## In search of the right biaxial strain in the (001) plane: the density of Fe2Ni3Pt3 (Pmm2)

The aim here is to find the biaxial strain in the (001) plane at which Fe2Ni3Pt3 (Pmm2) attains a density of 13.349 g/cm³, to within 0.020 g/cm³. The answer comes from calculations with PBE, run in SIESTA. Calculations are available only at the following settings: 0, +0.8, +1.6 and +2.4 %.

A first calculation at 0 % yields 13.738 g/cm³.

It is well established that stretching a crystal usually lowers its density. As the current result was too high, the setting +0.8 % was the sensible next choice, and it returned 13.616 g/cm³.

On a linear estimate from the last two runs, the target lies near +2.55 %. The nearest setting on offer is +2.4 %, with a result of 13.342 g/cm³.

With this result inside the tolerance, the search is complete after three runs.